Which of 11 crystals that contain oxygen has a maximum zone-centre phonon frequency without LO shift of 2336.93 cm⁻¹, within 30.00 cm⁻¹? The maximum zone-centre phonon frequency without LO shift is calculated with optB86b-vdW in VASP 6.6.1 for one candidate at a time. Known mean atomic mass for all candidates:

<table>
<tr><th>candidate</th><th>structure</th><th>mean atomic mass (u)</th></tr>
<tr><td>ZrSiO4</td><td>F-43m</td><td>30.6</td></tr>
<tr><td>TiO2</td><td>I4_1/amd</td><td>26.6</td></tr>
<tr><td>ZrHfO4</td><td>P-4m2</td><td>55.6</td></tr>
<tr><td>CO2</td><td>Cmce</td><td>14.7</td></tr>
<tr><td>HfO2</td><td>rutile</td><td>70.2</td></tr>
<tr><td>Ca2SiO4</td><td>I4/mmm</td><td>24.6</td></tr>
<tr><td>SnO</td><td>P4/nmm</td><td>67.4</td></tr>
<tr><td>SrCaO4</td><td>I422</td><td>31.9</td></tr>
<tr><td>HfSiO4</td><td>F-43m</td><td>45.1</td></tr>
<tr><td>Ca3SnO</td><td>Pm-3m</td><td>51.0</td></tr>
<tr><td>PbO</td><td>P4/nmm</td><td>111.6</td></tr>
</table>

For crystals that contain oxygen, earlier results indicate that maximum zone-centre phonon frequencies without LO shift mostly fall as mean atomic masses rise. Candidates are chosen accordingly. Candidate 1, PbO: maximum zone-centre phonon frequency without LO shift 398.22 cm⁻¹. That is too low. Next comes a crystal with a lower mean atomic mass: CO2, at 14.7 u. It gives 2348.23 cm⁻¹. This crystal is the one sought. Search complete.